Which of 10 crystals of space group Cmm2 has a Debye temperature of 325.89 K, to within 7.00 K? Each candidate is calculated in turn with GFN1-xTB in tblite.

The mean atomic mass of each candidate is already known and is listed below.

| candidate | mean atomic mass (u) |
|---|---|
| Al2In2AsP3 | 56.4 |
| Si5Sn3 | 62.1 |
| Ga2In2AsP3 | 67.1 |
| Si5Sn2Pb | 73.1 |
| In4As3P | 89.4 |
| Si21Ge2Sn | 35.6 |
| Si5GeSn2 | 56.3 |
| Si3Ge2SnC2 | 46.5 |
| Si3Ge2PbC2 | 57.6 |
| Al2Ga2SbAs3 | 67.5 |

Earlier results for crystals of space group Cmm2 show that those with a higher mean atomic mass mostly have a lower Debye temperature, which guides the choice of candidate.

1. Si21Ge2Sn is tried first and gives 415.53 K.
2. Too high, so Si5GeSn2 is chosen next for its higher mean atomic mass of 56.3 u. Its result is 328.05 K.

With 328.05 K, Si5GeSn2 meets the target of 325.89 K. This required two runs in all.